Locating a crystal of required electron affinity among single layers

Among 12 single layers we look for a crystal whose electron affinity is 4.9 eV to within 0.1 eV. Each candidate is calculated separately with PBE, using VASP. For each candidate, the table lists the band gap obtained in earlier calculations.

```
candidate      band gap (eV)
Mo3Se4S2                1.51
Bi2As2TeSe3S2           0.33
Bi3SbTe3Se3             0.51
ZrHf2TeSe2S3            0.19
Ge2NCl                  0.67
MgCdCl4                 4.20
W3MoS8                  1.75
SiGeSn2Se4S4            0.46
ZnGeI6                  0.42
LiInCl4                 3.48
GeC                     2.10
NbInS4                  0.22
```

For single layers, earlier results suggest that a larger band gap usually comes with a smaller electron affinity, so the choice follows that trend. First, Bi2As2TeSe3S2 is calculated, with an electron affinity of 5.1 eV. Since the value exceeds the target, we turn to a crystal with a larger band gap, Ge2NCl (0.67 eV). Its result is 4.0 eV. A straight line through the last two results puts the target at a band gap of about 0.39 eV. Of the remaining candidates, ZnGeI6 comes nearest (0.42 eV) and gives 5.7 eV. A linear estimate places the target near a band gap of 0.54 eV. The next candidate is Bi3SbTe3Se3 (0.51 eV), the closest of those remaining, with a result of 4.9 eV. Since this value is within the tolerance of the target, the crystal is the one sought, found after four runs.